For Zr10Al3Sb3 (P-62m), the biaxial strain in the (0001) plane is varied until the density comes within 0.1 g/cm³ of 6.2 g/cm³. All runs use PBE in VASP 6.6.1. No setting other than -2.4, -1.2, 0, +1.2 and +2.4 % is open for a run.

The first calculation is done at 0 %. It gives 6.5 g/cm³.
The last result was too high. The choice of the next setting follows from the fact that stretching a crystal usually lowers its density. That setting is +2.4 %. It yields 6.2 g/cm³.
That is within the allowed distance from 6.2 g/cm³. The search is complete.